Which biaxial strain in the (001) plane gives CsCdCl3 (cubic perovskite) a minimum direct gap of 1.999 eV, within 0.010 eV, is determined here by calculations with PBEsol in VASP 6.6.1. Runs could be performed at 0, +1.5, +3 and +4.5 % and at no other settings.

The search begins at 0 %, which gives 2.245 eV. With the first run placed at the extreme end of the range and its result too high, the search could only move in one direction. +1.5 % was therefore tried next, giving 2.161 eV. By a linear estimate from the last two runs, the target lies at about +4.4 %. At +4.5 %, the nearest setting available, the value is 1.994 eV. The result falls within the tolerance, which concluded the search.